The aim is to find the share of K replaced by Rb at which K3AuO (Pm-3m) reaches a formation energy of −0.756 eV/atom, to within 0.003 eV/atom. We use MACE-MPA-0 calculations, run in MACE. Calculations are only available at the following settings: 0, 33.3, 66.7 and 100 %.

The first run, at 100 %, gives −0.736 eV/atom. A first run at the outermost setting gave a value that was too high. The only way to go from there is toward the other end, so we tried 33.3 % next and got −0.778 eV/atom. From a straight line through the two latest points, the target should lie near 68 %. At 66.7 %, the nearest available setting, we get −0.756 eV/atom. We have our answer: 66.7 %, with a result of −0.756 eV/atom. That took three runs.